For Sc2AlInN4 (Pmmm), we search for the biaxial strain in the (001) plane that gives a band gap of 0.897 eV, with a tolerance of 0.005 eV. The calculations use PBE in Quantum ESPRESSO. You can pick from -1.5, -0.75, 0, +0.75 and +1.5 %, and no other settings are possible for the runs.

At -1.5 %, our first calculation gives 0.833 eV. The first run, at the outermost setting, gave a value that is too low. With that, the search can only move in one direction. Next comes 0 %, with a result of 0.898 eV. That falls within the tolerance, so the search is finished. Between the runs, an interpolation puts exactly 0.897 eV at roughly -0.023 %.